Screening films that contain aluminium for electron affinity

To find which of 12 films that contain aluminium has an electron affinity of 2.413 eV within 0.100 eV, candidates are calculated singly with LDA in CP2K. All calculations use crystal structures relaxed previously with PBE.

For each candidate, the band gap is known from earlier calculations:

\begin{tabular}{lrrr}
\hline
candidate & crystal structure & film & band gap (eV) \\
\hline
LaAlO3(100) & I4/mcm & 5.4 Å & 3.57 \\
YAlO3(11-20) & R-3c & 8.0 Å & 3.74 \\
Al2Ga3Sb3As2(11-20) & R3m & 6.4 Å & 0.20 \\
Sc3AlN4(11-20) & R-3m & 7.8 Å & 0.15 \\
AlGa2P3(010) & Imm2 & 17.5 Å & 1.02 \\
Al2O3(100) & Pbcn & 14.2 Å & 4.04 \\
Al5AsP4(11-20) & R3m & 5.9 Å & 0.31 \\
Al2GaAs2N(100) & Imm2 & 5.7 Å & 0.60 \\
AlP(11-20) & wurtzite & 3.9 Å & 2.16 \\
AlGa2As3(11-20) & P3m1 & 8.1 Å & 1.08 \\
Al3Ga2InSb6(100) & C2 & 6.7 Å & 0.37 \\
Al4TeSeC2(11-20) & – & 7 Å, Se at the surface & 0.87 \\
\hline
\end{tabular}

Earlier results for films that contain aluminium show that those with a larger band gap mostly have a smaller electron affinity. This trend guided the choice of candidates.

First, AlP(11-20) is calculated: 3.982 eV. Since the value is above the target, YAlO3(11-20) is chosen for its larger band gap of 3.74 eV. Its result is 3.008 eV. With the value too high, the next candidate is Al2O3(100), with a larger band gap (4.04 eV). It yields 2.360 eV. The crystal matches the target of 2.413 eV. The search ends after three runs.